The question is this. At what strain along [001] under uniaxial stress does the density of WMoC (Pca2_1) reach 12.91 g/cm³, within 0.01 g/cm³? We answer it with MACE-MPA-0 calculations in MACE. We can only run the calculations at -1.6, -0.8, 0, +0.8 and +1.6 %.

To begin, we take -0.8 %. This yields 12.88 g/cm³.

The current value is too low. It is known that stretching a crystal usually lowers its density. This points towards -1.6 %, which gives 12.91 g/cm³.

The target is met, so the search finishes.